Band gap of CF4 (C2/c) as a function of pressure

Target: a band gap of 9.73 eV ± 0.02 eV for CF4 (C2/c). Parameter varied: pressure. Method: optB86b-vdW, VASP 6.6.1. Geometries were taken from a prior relaxation with HSE06+D3. The available settings are limited to 0, 0.5, 1 and 1.5 GPa, and each run uses one of these.

Starting at 0 GPa, the calculation yields 9.40 eV. Since the result at the extreme setting was already too low, the search continues on the one remaining side with 0.5 GPa, which gives 9.54 eV. The last two runs, joined by a straight line, place the target at about 1.18 GPa. At 1 GPa, the nearest setting available, the result is 9.63 eV. On a linear estimate the target lies at about 1.56 GPa. Of the settings available, 1.5 GPa is nearest. It gives 9.73 eV. The value is within the tolerance, which ends the search after four runs.